The question is at which biaxial strain in the (0001) plane the volume per atom of InSbSe3 (R3m) equals 26.162 Å³, to within 0.040 Å³. It is answered by r2SCAN+D3(BJ) calculations carried out in the unnamed plane-wave code. Runs are available only at the following settings: -1.5, -0.75, 0, +0.75 and +1.5 %.

Run 1, at −1.5 %: 25.848 Å³. The current result is too low. It is known that stretching a crystal usually gives it more volume. Accordingly, −0.75 % is chosen next. Result: 26.054 Å³. Moving further in the same direction, to +0.75 %, gives 26.447 Å³. A straight line through the two most recent results crosses the target at approximately −0.34 %. Calculated at 0 %: 26.255 Å³. Since the target of 26.162 Å³ lies between the results for the adjacent settings −0.75 % and 0 %, and neither is within the tolerance, the search stops here. Best result: 0 %, with 26.255 Å³. The straight line joining both results crosses the target at roughly −0.35 %.